The lattice parameter a of Cs2SnCl6 (Fm-3m) should come to 10.425 Å, within 0.020 Å. Calculations in VASP 6.6.1 with PBEsol show at which share of Cl replaced by Br this happens. Runs are possible only at 0, 16.7, 50, 83.3 and 100 %.

We start at 100 % and get 10.806 Å. The first run sits at an end of the available range, and its value is too high. This leaves settings on one side only. The next run uses 83.3 % and gives 10.745 Å. The change points the right way but falls short. We continue to 50 % and get 10.600 Å. A straight line through the last two results puts the target at roughly 10 %. At 16.7 %, the nearest setting available, the value is 10.438 Å. This lies within the tolerance, so the search ends after four runs.